In this exercise, the strain along [010] under uniaxial stress is varied until the volume per atom of Mn5B2 (C2/c) equals 9.190 Å³ within 0.005 Å³. The values are calculated with PBEsol using the unnamed plane-wave code. The admissible settings for a run are 0, +1, +2 and +3 %. No other values can be treated.

Starting at 0 %, we obtain 9.085 Å³. As the value found so far is too low and stretching a crystal usually gives it more volume, the search continues with +2 %. The result at this setting is 9.151 Å³.

From a linear estimate based on the last two runs, the target should be reached at about +3.2 %. The run at +3 %, the nearest possible setting, gives 9.187 Å³. This value is close enough to 9.190 Å³, and the search is complete after three runs.

For reference, the table below lists every run described above, in the order in which it was made.

| strain (%) | volume per atom (Å³) |
|---|---|
| 0 | 9.085 |
| 2 | 9.151 |
| 3 | 9.187 |